Here I looked for the pressure that gives ScS (rock salt) a lattice parameter a of 5.03 Å, allowing a deviation of 0.01 Å. All runs used PBEsol in ABINIT 10.8.3. One thing to be aware of is that the setting cannot be varied freely. Runs are possible at 0, 2, 4 and 8 GPa and at no other values.

At 0 GPa, the starting point, the result is 5.15 Å. The current result is too high, and pressure usually shortens the lattice parameters. Putting those two together, the next setting to try was 4 GPa. It gave 5.09 Å. If the value changed linearly, the target would be reached near 8.0 GPa. So the next run is at 8 GPa, the nearest setting available, giving 5.04 Å. At 8 GPa the result is 5.04 Å, which is within range of 5.03 Å. So the search ends here, after three runs.